The question was at which biaxial strain in the (110) plane the minimum direct gap of Ba2ZrTiO6 (P4mm) came to 2.496 eV, within 0.007 eV. This was answered by rev-vdW-DF2 calculations in CP2K. The crystal structures had been relaxed with PBEsol before these calculations. Runs were possible only at -3, -2, -1 and 0 %.

First run at -1 %: 2.476 eV. Too low. With only one point the direction was not known, so a second run followed at -3 %, giving 2.567 eV. With the target between the values found at -3 % and -1 %, the next setting chosen was -2 %. It gave 2.513 eV. No setting met the target of 2.496 eV. The neighbouring settings -2 % and -1 % bracketed it, but neither result was within the tolerance. The closest was -2 %, with 2.513 eV. A straight line between the two results reached the target at about -1.5 %.